## Finding the shear strain between [0001] and [1-100] that gives RuBiO3 (R3c) the wanted mean nearest-neighbour distance

Here the target is a mean nearest-neighbour distance of 2.111 Å for RuBiO3 (R3c), within 0.001 Å, and the quantity we vary is the shear strain between [0001] and [1-100]. Calculations are done with r2SCAN in VASP. Keep in mind that calculations are available only at 0, +2.25, +4.5 and +6.75 %, so the answer has to be one of these settings.

We start at 0 % and obtain 2.114 Å.

Result of the first run, at an extreme setting: too high. Settings on one side are therefore excluded, and +2.25 % is run next. It gives 2.111 Å. That is close enough to the target of 2.111 Å, and the search ends after two runs.